Aim: to find which of 15 crystals of space group Cmmm that contain copper has a shear modulus of 92.5 GPa, within 3.0 GPa. The shear modulus is calculated with MACE-MPA-0 in MACE, one candidate at a time. The candidates and their volume per atom, as obtained in earlier calculations, are set out below.

```
candidate	volume per atom (Å³)
SrCa2Cu3O6	12.6
Al3Cu	15.0
CaLiCu4	16.1
Na6CuAuO4	17.9
Mg5CuO6	9.6
YNi4Cu	13.9
Co3Cu	11.2
Al8CoCuRh2	16.2
CuGe3Te4	25.5
CaZn4Cu	17.3
Ni2CuO3	9.5
Cu3Ir	12.7
CoNiCu2	11.5
NbAl8CuRh2	17.7
Fe2CoCu	11.7
```

Among crystals of space group Cmmm that contain copper, earlier calculations indicate that a larger volume per atom usually goes with a lower shear modulus, and the search is guided accordingly. First to be calculated is CaLiCu4, with 28.4 GPa. Below target. Next: Ni2CuO3, smaller volume per atom (9.5 Å³). Result: 92.0 GPa. This crystal is therefore the one sought, and no further candidates are examined.